Take As2Te3 (single layer). We change its biaxial strain in its plane until the effective hole mass is 0.351 mₑ, within 0.010 mₑ. The calculations are GLLB-SC, done in GPAW. The structures were relaxed beforehand. That was done with r2SCAN. The catch is that runs exist for 0, +1.2, +2.4 and +4.8 % and for nothing in between.

The search begins at 0 %, which gives 0.255 mₑ. At the extreme setting used first, the computed value is too low. The remaining settings lie on a single side, and +1.2 % is taken next. It gives 0.308 mₑ. Draw a straight line through the last two runs. It hits the target at about +2.2 %. The nearest setting we can use is +2.4 %, and it gives 0.377 mₑ. So no available setting meets the target of 0.351 mₑ. The neighbours +1.2 % and +2.4 % bracket it. Both results miss the tolerance. The nearer one is +2.4 %, giving 0.377 mₑ. A linear estimate puts the target at about +1.9 %.